# Search over strain along [010] under uniaxial stress for a set density in Zr4Pt3RuSi4 (Pm)

PBE calculations in VASP are used to find the strain along [010] under uniaxial stress that gives Zr4Pt3RuSi4 (Pm) a density of 9.715 g/cm³. A result within 0.006 g/cm³ counts as a match. The settings that can be computed are 0, +1, +2 and +3 %.

Starting at +1 % gives a value of 9.751 g/cm³. The value so far is too high. It is known that stretching a crystal usually lowers its density. The next setting is therefore +2 %. It gives 9.714 g/cm³. This lies close enough to the target of 9.715 g/cm³. The search stops after two runs.